To find where the density of Zr2Hf3O10 (I4/mmm) comes to 8.900 g/cm³, within 0.030 g/cm³, we vary the biaxial strain in the (001) plane and calculate each setting with PBEsol in VASP 6.6.1. Only the settings -1.5, 0, +1.5 and +3 % are available for calculation.

The search opens at 0 % with a result of 9.116 g/cm³.

The value so far is too high. Since stretching a crystal usually lowers its density, the next run moves to +1.5 %, which gives 8.896 g/cm³.

The value falls inside the tolerance around the target, which ends the search after two runs.

To reach precisely 8.900 g/cm³, interpolation between the runs suggests a setting of about +1.47 %.